The strain along [010] under uniaxial stress is varied until the volume per atom of ZrHfN (Cmmm) lies within 0.02 Å³ of 15.60 Å³. The volume per atom is obtained with PBEsol in the unnamed code. Only the settings -2, -1, 0, +1 and +2 % are available for calculation.

A first calculation at +1 % gives 15.50 Å³. The last result was too low. The relevant physical fact is that stretching a crystal usually gives it more volume. Accordingly, +2 % was chosen next. This run gave 15.59 Å³. This result matches the target of 15.60 Å³ within the tolerance. The search ends here, after two runs.